**Search over share of Se replaced by S for a prescribed mean nearest-neighbour distance of PbSe (rock salt)**

This search determines the share of Se replaced by S that brings the mean nearest-neighbour distance of PbSe (rock salt) to 2.95 Å, within 0.01 Å. Calculations use LDA and are performed in Quantum ESPRESSO 7.5. Runs are available only at the following settings: 0, 25, 50, 75 and 100 %.

The initial calculation at 50 % yields 2.97 Å. Since the value exceeds the target and a single point gives no slope, a run at 75 % follows. Result: 2.95 Å. The search is terminated: the tolerance is satisfied after two runs.